### The in-plane stress of Sc3AlGaN5 (I4mm) as a function of biaxial strain in the (001) plane

For Sc3AlGaN5 (I4mm), we need the biaxial strain in the (001) plane at which its in-plane stress comes to 3.381 GPa within 0.600 GPa. We find it with PBEsol runs in VASP 6.6.1. Only the settings -1.5, -0.75, +0.75 and +1.5 % are available for runs.

The first run, at -0.75 %, gives -3.275 GPa. It is known that more stretching needs more tensile stress. As the current value is too low, the search moves to +0.75 % and obtains 2.979 GPa. That is close enough to the target of 3.381 GPa, and the search stops here.